**Finding the biaxial strain in the (001) plane that gives BaSn2PbO6 (Amm2) a chosen in-plane stress**

Calculations with r2SCAN in the unnamed code are used to find out at which biaxial strain in the (001) plane the in-plane stress of BaSn2PbO6 (Amm2) equals -3.26 GPa, within 0.30 GPa. Only the following settings are available for runs: -1, -0.5, +0.5 and +1 %.

A first calculation at +1 % yields 3.05 GPa.

At this stage the value is too high. Physics helps with the next step: more stretching needs more tensile stress. We therefore choose +0.5 %, which gives 1.56 GPa.

The linear estimate from the last two runs is about -1.12 %. The nearest setting we can use is -1 %, and it yields -3.31 GPa.

Since this is within the tolerance, the search is finished after three runs.